Finding the share of N replaced by P that gives BN (wurtzite) the wanted Young's modulus

Here we search for the share of N replaced by P that gives BN (wurtzite) a Young's modulus of 536 GPa, within 30 GPa. Each run is a calculation with PBEsol in VASP 6.6.1. We can only run the calculations at the following settings: 0, 25, 50, 75 and 100 %. Values in between are not available.

At 75 %, the first calculation gives 376 GPa. Too low. To see which way the value moves, we need a second run, this time at 100 %. It gives 372 GPa. Moving in this direction made things worse, so next we try 25 %, on the other side, and get 591 GPa. If we draw a straight line through the last two results, it hits the target at about 44 %. We run the nearest available setting, 50 %, and get 463 GPa. So the search ends without a match. The target, 536 GPa, lies between the results of the neighbouring settings 25 % and 50 %, and neither is close enough. Of the two, 25 % comes closest with 591 GPa. If we join the two results with a straight line, it crosses the target at about 36 %.